## Volume per atom of Mn2CoNiGe2 (P-6m2) as a function of biaxial strain in the (0001) plane

This section determines the biaxial strain in the (0001) plane at which Mn2CoNiGe2 (P-6m2) has a volume per atom of 11.669 Å³, within 0.010 Å³, using PBEsol in GPAW. Only the following settings are available for the runs: -1.5, -1, -0.5 and 0 %.

The first run, at -1 %, gives 11.752 Å³. Because stretching a crystal usually gives it more volume, a value that is too high calls for a move toward -1.5 %. The run there gives 11.672 Å³. The target of 11.669 Å³ is met within the tolerance, and no further runs are needed.